The question addressed here is the biaxial strain in the (001) plane needed for the mean nearest-neighbour distance of GeSnO4 (Cmmm) to reach 1.9562 Å within 0.0020 Å. It is answered by PBEsol+D3(BJ) calculations run in SIESTA 5.4.2. Calculations are available only at -2, -1, 0, +1 and +2 %.

Beginning at 0 %, the calculation returns 1.9384 Å. So far the value is too low. It is known that stretching a crystal usually moves its atoms apart. The next run accordingly used +1 % and obtained 1.9478 Å. From a linear estimate through the last two points, the target lies at about +1.9 %. The next run therefore uses +2 % and gives 1.9576 Å. This satisfies the tolerance around the target 1.9562 Å, and the search concludes after three runs.